Problem: which of 11 films with (110) faces has an ionisation energy of 5.147 eV, within 0.100 eV? I calculate the ionisation energy with LDA in VASP, one candidate at a time.

The table below shows the mean nearest-neighbour distance for every candidate, taken from earlier calculations.

| candidate | crystal structure | film | mean nearest-neighbour distance (Å) |
|---|---|---|---|
| InAs(110) | zinc blende | 8.5 Å | 2.598 |
| Ta2O5(110) | Cmmm | 3.7 Å | 1.881 |
| BeSe(110) | zinc blende | 7.2 Å | 2.154 |
| In2Si2O7(110) | C2/m | 15.4 Å | 1.715 |
| Ga2SbP(110) | – | 9 Å, P at the surface | 2.430 |
| LiSi2N3(110) | Cmc2_1 | 4.6 Å | 1.715 |
| CdO(110) | zinc blende | 10.6 Å | 2.126 |
| TiO2(110) | I4_1/amd | 5.3 Å | 1.803 |
| Mg2Ge(110) | antifluorite | 11.2 Å | 2.698 |
| AlAs(110) | zinc blende | 8.1 Å | 2.422 |
| HfO2(110) | rutile | 13.5 Å | 1.992 |

In earlier results for films with (110) faces, the ionisation energy is mostly lower when the mean nearest-neighbour distance is larger. This tells me which candidate to try.

1. For AlAs(110), my first candidate, I obtain 5.564 eV.
2. The result is above the target. Next I try InAs(110), whose mean nearest-neighbour distance is larger (2.598 Å), and obtain 5.084 eV.

This is the crystal I was looking for, found after two runs.